# Finding the biaxial strain in the (001) plane that gives Cs2PbCl6 (Fm-3m) its desired minimum direct gap

Calculations with WC, performed in GPAW, are used to locate the biaxial strain in the (001) plane at which Cs2PbCl6 (Fm-3m) has a minimum direct gap of 1.206 eV, within 0.009 eV. Before these calculations, the structures were relaxed with a different method, PBEsol. Calculations are available only at the following settings: -2.4, -1.2, 0, +1.2 and +2.4 %.

A first calculation at -1.2 % yields 1.292 eV. Because the value is above the target and its trend is not yet known, the next run is placed at -2.4 %. It gives 1.207 eV. This meets the target within the tolerance, and two runs were needed in all.